We have 11 crystals of three elements and want one with a minimum optical phonon frequency of 68 cm⁻¹, give or take 5 cm⁻¹. The minimum optical phonon frequency is obtained from PBE+D4 calculations in VASP, for one candidate after another.

Earlier calculations give the following values of volume per atom for the candidates.

<table>
<tr><th>candidate</th><th>structure</th><th>volume per atom (Å³)</th></tr>
<tr><td>CsCdF3</td><td>cubic perovskite</td><td>18.6</td></tr>
<tr><td>GaInSe3</td><td>R3m</td><td>25.3</td></tr>
<tr><td>Ga2SiTe</td><td>P3m1</td><td>25.3</td></tr>
<tr><td>Cd2TeSe</td><td>P-4m2</td><td>31.5</td></tr>
<tr><td>InAlSb2</td><td>P-4m2</td><td>31.8</td></tr>
<tr><td>CsLi2Sb</td><td>Heusler</td><td>27.5</td></tr>
<tr><td>Al5AuS8</td><td>F-43m</td><td>18.1</td></tr>
<tr><td>NaHF2</td><td>R-3m</td><td>12.2</td></tr>
<tr><td>Li2CuSb</td><td>Heusler</td><td>15.3</td></tr>
<tr><td>Li2MgO2</td><td>P-3m1</td><td>8.6</td></tr>
<tr><td>Zn2TeSe</td><td>P-4m2</td><td>25.4</td></tr>
</table>

We choose with a rule drawn from earlier results for crystals of three elements: a larger volume per atom mostly means a lower minimum optical phonon frequency.

1. The search begins with GaInSe3, which gives 31 cm⁻¹.
2. The value is below the target, so we turn to a crystal with a smaller volume per atom. For Al5AuS8, at 18.1 Å³, the result is 68 cm⁻¹.

The search is therefore over: this crystal meets the requirement.